Matching a target longitudinal speed of sound within a set of crystals that contain nickel

Among 12 crystals that contain nickel, we look for a longitudinal speed of sound of 5.539 km/s. A deviation of up to 0.060 km/s is accepted. Candidates are calculated one by one with PBEsol, using VASP 6.6.1. The table lists the mean nearest-neighbour distance for each candidate. These values come from earlier calculations.

| candidate | mean nearest-neighbour distance (Å) |
|---|---|
| Zn3Ni (Cu3Au type) | 2.6029 |
| YNi3 (Cu3Au type) | 2.6827 |
| InNiSb2 (P-4m2) | 2.5428 |
| AlNiRhRu (F-43m) | 2.5398 |
| InNi3N (Pm-3m) | 2.0684 |
| TaNi (P4/nmm) | 2.5631 |
| NiIr3Si8 (Pm-3m) | 2.3689 |
| NiCu2Pt (I4/mmm) | 2.5679 |
| MgNi2Ge (Heusler) | 2.5265 |
| SrNiO2 (P4/mmm) | 2.0692 |
| Al3Ni2Ru (P4/mmm) | 2.5090 |
| Ni2Pd3PtSi3 (Amm2) | 2.3576 |

For crystals that contain nickel, a larger mean nearest-neighbour distance mostly means a lower longitudinal speed of sound. We use this to choose the next candidate.

We calculate TaNi first. It gives 4.949 km/s.

Since the result is too low, we choose a crystal with a smaller mean nearest-neighbour distance. This is NiIr3Si8, at 2.3689 Å. Its result is 5.573 km/s.

So this is the crystal we were looking for.